Question: which pressure gives PdTe2 (CdI2 type) a density of 8.39 g/cm³, to within 0.02 g/cm³? Runs with the unnamed plane-wave code at the r2SCAN level settle it. No setting other than 0, 1, 2 and 3 GPa can be run.

Starting at 0 GPa, we obtain 7.97 g/cm³.
The value so far is too low. Since pressure raises the density, the next setting is 2 GPa, which gives 8.26 g/cm³.
A straight line through the last two runs reaches the target near 2.9 GPa. The nearest available setting, 3 GPa, gives 8.39 g/cm³.
That matches 8.39 g/cm³ within tolerance, so the search stops here, after three runs.